A minimum optical phonon frequency of 61 cm⁻¹, to within 5 cm⁻¹, is sought among 14 crystals of space group P3m1. One candidate at a time is calculated with PBEsol in the unnamed plane-wave code. The table below lists the candidates together with their bulk modulus, as obtained in earlier calculations.

| candidate | bulk modulus (GPa) |
|---|---|
| Al2CuRh | 136.46 |
| In2Ni2Au | 128.06 |
| Al2InBiAs2 | 50.39 |
| Ge7Sn | 62.34 |
| Cd4SeS3 | 58.57 |
| TiNb4CN4 | 312.08 |
| Al2GaSb2As | 57.92 |
| TiV2MoN4 | 341.49 |
| AgRhRu2 | 242.06 |
| NiCuRu2 | 249.14 |
| Zr3HfAl2C2 | 134.64 |
| Al3NiCu | 130.00 |
| TaWSiC | 263.88 |
| Cu6TeSeS4 | 87.42 |

In earlier results for crystals of space group P3m1, the bulk modulus and the minimum optical phonon frequency mostly rise together: a higher bulk modulus is accompanied by a higher minimum optical phonon frequency. The choice of candidates follows this trend.

The first crystal calculated is TiNb4CN4, with a minimum optical phonon frequency of 96 cm⁻¹. Too high a value calls for a lower bulk modulus, and AgRhRu2, with 242.06 GPa, is calculated next, yielding 64 cm⁻¹. The crystal looked for is thus identified, its result matching the target of 61 cm⁻¹.